**Selection of a crystal of prescribed refractive index from crystals that contain chlorine**

We search 10 crystals that contain chlorine for one with a refractive index of 1.69 within 0.02, calculating refractive index with PBEsol in VASP for one candidate at a time. The minimum direct gap of the candidates, known from previous calculations, is listed below.

```
candidate           minimum direct gap (eV)
NaAgCl2 (R3m)                         1.942
Na4BrCl3 (Pm-3m)                      4.736
Cs2NaInCl6 (Fm-3m)                    3.090
Tl2AgBiCl6 (Fm-3m)                    1.992
K2LaAgCl6 (Fm-3m)                     3.625
K2BrCl (R-3m)                         4.497
YCl3 (P6_3/m)                         3.983
CaCl2 (rutile)                        5.262
LiNbCl6 (R-3)                         2.186
K4Br3Cl (Im-3m)                       4.138
```

Among crystals that contain chlorine, previous calculations indicate that those with a larger minimum direct gap mostly have a lower refractive index, which is used to select the next candidate. Starting with Cs2NaInCl6, the refractive index is 1.72. Since the result is too high, the next candidate has a larger minimum direct gap. K2LaAgCl6, with 3.625 eV, gives 1.75. K2LaAgCl6 departs from the assumed trend, so factors other than minimum direct gap also contribute. The search continues. Since the result is too high, the next candidate has a larger minimum direct gap. K4Br3Cl, with 4.138 eV, gives 1.70. This is the crystal that was sought, and the search ends.